### Searching crystals that contain indium for a target shear modulus

Below, 10 crystals that contain indium are examined one at a time until one has a shear modulus within 3 GPa of 21 GPa. Each shear modulus is calculated with PBEsol in VASP. The formation energy of each candidate is known from earlier calculations and is listed below.

```
candidate,structure,formation energy (eV/atom)
AlInP2,P-4m2,-0.374
In4SbAsP2,Pmm2,-0.137
AlIn3As4,P3m1,-0.226
NaIn2TlC2,P-6m2,0.853
Ga3InSb3As,P3m1,-0.096
Al4InN5,R-3m,-1.004
Ga3In2As4P,I-4m2,-0.253
CsInS2,R-3m,-0.896
YV2InO8,I-4,-2.584
AlInO3,R32,-2.320
```

Earlier results for crystals that contain indium show that those with a higher formation energy mostly have a lower shear modulus. This guides the choice of the next candidate.

The search begins with Ga3InSb3As, and the result is 27 GPa.

The result lies above the target, so the search moves to a higher formation energy. NaIn2TlC2, at 0.853 eV/atom, gives 20 GPa.

That matches the target of 21 GPa, so this crystal is the one sought.